# Which pressure gives SrTiO3 (Amm2) the lattice parameter c we want

So for SrTiO3 (Amm2), we're looking for the pressure where the lattice parameter c comes out at 5.4548 Å, within 0.0030 Å. The runs are PBEsol, done in VASP 6.6.1. We can't pick any setting we like. We can run at 0, 1.5, 3, 4.5 and 6 GPa, and only there.

First run: 0 GPa. Result: 5.5173 Å. Right now we are too high. Here is the physics: pressure usually shortens the lattice parameters. That points to 3 GPa. The result is 5.4801 Å. The straight line through the last two results reaches the target near 5.0 GPa. So next is 4.5 GPa, the closest we have. That gives 5.4676 Å. A linear estimate from the last two runs says about 6.0 GPa. Closest available is 6 GPa. It gives 5.4544 Å. That is close enough to 5.4548 Å. The search is done after four runs.